## Determination of the biaxial strain in the (001) plane that sets the density of Ga5InAs3P3 (Cm)

This section determines the biaxial strain in the (001) plane for which Ga5InAs3P3 (Cm) has a density of 4.702 g/cm³, with a tolerance of 0.007 g/cm³. The calculations were done with UPET at the PET-OMat-S level. Calculations are available only at the following settings: -2.25, -1.5, -0.75 and 0 %.

At 0 %, the calculated value is 4.657 g/cm³.

The last value is too low. Because stretching a crystal usually lowers its density, the search moves to −0.75 %. The result there is 4.701 g/cm³. The deviation from the target is within the tolerance, which ends the search.